A search among crystals that contain magnesium for a given volume per atom

The goal was to identify which of 17 crystals that contain magnesium has a volume per atom of 14.13 Å³ to within 0.50 Å³. For this purpose, the volume per atom was calculated with MACE-MPA-0 in MACE, one candidate after another.

The mean atomic mass of each candidate is already known and is listed in the following table.

| candidate | mean atomic mass (u) |
|---|---|
| MgZnCd2O4 (Pm) | 47 |
| Mg4HfTiO8 (C2/m) | 32 |
| MgSc2O4 (spinel) | 25 |
| Ba2Li2Mg2O5 (P-3m1) | 38 |
| Mg2ZnGeO4 (P4mm) | 31 |
| MgZnO2 (P-6m2) | 30 |
| KMgHBr2 (Pmmm) | 45 |
| Mg2PCl (P-6m2) | 29 |
| Mg3CuO4 (Cm) | 25 |
| Mg2Ge2AsP3 (C2) | 45 |
| Pr2MgSnO6 (P4/mmm) | 52 |
| MgZn4CoO6 (P3m1) | 37 |
| Ba2MgMoO6 (Fm-3m) | 49 |
| Ca2MgNi3H9 (P-3m1) | 19 |
| MgSi2GeP4 (I-4) | 35 |
| Mg2CdHgTe4 (Cm) | 109 |
| CaMgTi4O8 (Amm2) | 27 |

For crystals that contain magnesium, a higher mean atomic mass has mostly been found alongside a larger volume per atom in earlier results, which informed the order in which candidates were examined.

1. We began with Mg2CdHgTe4, for which the calculation yields 35.83 Å³.
2. This is above the target, so we turned to a crystal with a lower mean atomic mass, namely MgZnCd2O4 (47 u), which gives 14.38 Å³.

Its value matches the target of 14.13 Å³ within the tolerance, so this is the crystal that was sought.